**Screening crystals that contain vanadium by longitudinal speed of sound**

The task is to find, among 8 crystals that contain vanadium, one with a longitudinal speed of sound of 7.14 km/s, to within 0.10 km/s. Each candidate needs its own PBEsol calculation in the unnamed plane-wave code. Earlier calculations give the volume per atom for every candidate. We collect these values in the following table.

```
candidate,volume per atom (Å³)
ZrTiVN3 (I4mm),10.0
Mg2VGaP4 (I-4),21.8
Nb2VCN2 (I4/mmm),10.1
TiTa2VC4 (P4/mmm),10.2
ZrVN2 (P-3m1),10.3
TaV2N3 (P-6m2),9.2
V7Pt (Im-3m),13.1
Nb2VWO8 (Cmm2),11.1
```

We pick candidates with a simple rule that holds for crystals that contain vanadium: a larger volume per atom usually comes with a lower longitudinal speed of sound. For ZrTiVN3, the first candidate, you obtain 8.74 km/s. To bring the value down, you take V7Pt, with a larger volume per atom (13.1 Å³), and obtain 6.02 km/s. Joining the last two results by a straight line, you expect the target at a volume per atom of about 11.8 Å³. You pick Nb2VWO8, at 11.1 Å³, and get 7.64 km/s. The search ends here without a match. The results so far and the rule that guides the search place the volume per atom of the wanted crystal between 11.1 Å³ and 13.1 Å³, but none of the untried candidates lies in that range. The closest result is that of Nb2VWO8, at 7.64 km/s.